Reaching a chosen effective electron mass in Sr2TiPbO6 (Amm2) by adjusting the pressure

For Sr2TiPbO6 (Amm2), the pressure giving an effective electron mass of 0.51 mₑ within 0.02 mₑ is sought through PBE calculations in CP2K 2026.2. Runs are available at 0, 3, 6, 9 and 12 GPa and at no intermediate values.

Starting from 0 GPa, the result is 0.74 mₑ. An initial calculation at the limit of the range gave a value above the target. Only settings in one direction are therefore left, and 6 GPa follows with 0.50 mₑ. The result agrees with the target of 0.51 mₑ within the tolerance, and the search is complete. The interpolated setting for exactly 0.51 mₑ is about 5.75 GPa.